### The density of states near the Fermi level of CoNi3Si4 (Pm) as a function of biaxial strain in the (010) plane

For CoNi3Si4 (Pm), the biaxial strain in the (010) plane is sought at which the density of states near the Fermi level equals 0.288 states/eV per atom within a tolerance of 0.005 states/eV per atom. The density of states near the Fermi level is calculated with PBEsol using SIESTA. Calculations are available only at 0, +1.5, +3 and +4.5 %.

Initially, a run is made at 0 %. It returns 0.268 states/eV per atom.

A value that is too low at the very edge of the range leaves only one direction open. Accordingly, +3 % is tried next, with a result of 0.326 states/eV per atom.

On a linear estimate from the last two points, the target would be met at about +1.0 %. A run at +1.5 %, the nearest setting available, gives 0.287 states/eV per atom.

The result meets the target of 0.288 states/eV per atom within the tolerance, so the search stops after three runs.